## Finding the pressure at which Zr2TiVSi4 (Pmm2) reaches a target density

We search for the pressure at which the density of Zr2TiVSi4 (Pmm2) equals 5.560 g/cm³ within 0.020 g/cm³, using PBEsol in VASP 6.6.1. Runs can only be done at 0, 3, 6, 9 and 12 GPa. Nothing in between is available.

The first run, at 0 GPa, gives 5.153 g/cm³.

So far the result is too low. It is known that pressure raises the density. This points to 6 GPa as the next setting, and it gives 5.368 g/cm³.

A straight line through the last two runs reaches the target at about 11.4 GPa. The nearest available setting is 12 GPa, which gives 5.561 g/cm³.

The target of 5.560 g/cm³ is met within the tolerance, and the search finishes after three runs.